To find a crystal with a formation energy of −2.50 eV/atom (tolerance 0.09 eV/atom) among 13 crystals that contain phosphorus, we calculated candidates individually with PBE+U in VASP 6.6.1.

Known values of the mean atomic mass for all candidates are given in the following table.

| candidate | mean atomic mass (u) |
|---|---|
| Mn3P4O6F6 (I-43m) | 26.2 |
| FeP2F12 (I-42d) | 23.1 |
| Mg2MnP2O8 (P2_1/c) | 22.6 |
| CrP2O7 (P2_1) | 22.6 |
| Cr2RhP2O10 (P2_1/c) | 28.6 |
| Rb2Fe2P2O9 (P-1) | 32.6 |
| Cr3PO7 (R3m) | 27.2 |
| GdIr2P2 (P3_221) | 120.7 |
| Na2FeP2O7 (P-42_1m) | 23.0 |
| GdMn4P12 (Im-3) | 44.0 |
| BaVP2O8 (C2/c) | 31.5 |
| MnAgP2O7 (P2_1) | 30.6 |
| Eu2Pd7P4 (Pmn2_1) | 90.2 |

The choice of the next candidate was based on earlier results for crystals that contain phosphorus, in which a higher mean atomic mass mostly accompanies a higher formation energy. With Cr3PO7 as the first candidate, the formation energy is −2.30 eV/atom. With the value above the target, we turned to CrP2O7, whose mean atomic mass is lower at 22.6 u, giving −2.46 eV/atom. This crystal is therefore the one sought, and the search ended after two runs.